I want to find the biaxial strain in the (0001) plane at which Li4CuAuSb2 (R3m) has a minimum optical phonon frequency of 37.0 cm⁻¹, within 0.4 cm⁻¹. For this I use PBEsol in the unnamed code. The runs I have available cover 0, +1, +2 and +3 % and nothing in between.

My first calculation is at 0 %. It gives 41.1 cm⁻¹. My first run used a setting at one end of the range, and the value came out too high. That leaves settings on one side only, so I try +2 % next, which gives 37.2 cm⁻¹. This is near enough to 37.0 cm⁻¹, and the search is finished.